Calculations with HSE06 in the unnamed plane-wave code are used to find the share of Si replaced by Ge at which HfCo2Si2 (I4/mmm) has a density of 9.393 g/cm³, to within 0.070 g/cm³. Calculations are available for 0, 25, 50, 75 and 100 % only.

At 75 %, the first run yields 10.093 g/cm³.

This is too high, and the direction of the required change is not known from one run, so a second run is made at 100 %. It gives 10.416 g/cm³.

A linear estimate from the last two runs places the target at about 21 %, so the nearest available setting, 25 %, is used. It gives 9.401 g/cm³.

With this, the tolerance is satisfied. In total, three runs were made.